I want to find the biaxial strain in the (0001) plane at which GaInS3 (R3c) has a band gap of 0.22 eV, to within 0.02 eV. The runs use PBEsol+D3(BJ) in GPAW 26.7.0. The crystal structures had been relaxed with r2SCAN before these calculations. Runs are possible only at the following settings: -3, -1.5, 0 and +3 %.

At +3 % the result is 0.00 eV. The value from the first run, taken at an end of the range, was too low. The settings left to try all lie on the same side of it. Of these, 0 % is next, with a result of 0.21 eV. The target of 0.22 eV is now met within the tolerance, so the search ends after two runs.